Which of 12 crystals that contain oxygen has an effective electron mass of 0.29 mₑ, to within 0.02 mₑ? To answer this, the effective electron mass is calculated candidate by candidate with WC, using FLEUR MaX-R8.1. Before these calculations, the crystal structures had been relaxed with PBE.

The starting point is the band gap of the candidates, taken from earlier calculations and given in the following table.

```
candidate	structure	band gap (eV)
MgO	rock salt	4.42
LiLaSn2O6	Fm-3m	1.30
AlGa2InO6	P-3m1	1.91
PbZrO3	I4/mcm	2.08
ZrO2	fluorite	3.26
Cs2Ga2SO3	R-3m	1.78
SrTiO3	cubic perovskite	1.78
AlBi3O6	R3	2.27
AlIn3O6	R3	1.48
GaBiO3	P6_3/mmc	1.36
Zr2Pb3O7	I4/mmm	2.03
Li2TaNbO6	R-3	2.78
```

Since earlier results for crystals that contain oxygen show a larger effective electron mass mostly accompanying a larger band gap, this relation serves as a guide in the search.

For SrTiO3, with which the search opens, the result is 0.58 mₑ. This is too high, so the next candidate should have a smaller band gap. We choose LiLaSn2O6, whose band gap is 1.30 eV, and obtain 0.20 mₑ. From the last two results on a straight line, the target lies at about 1.41 eV in band gap. The run on GaBiO3 (1.36 eV) gives 0.30 mₑ. This lies within the tolerance around the target of 0.29 mₑ, so this crystal is the one sought, found after three runs.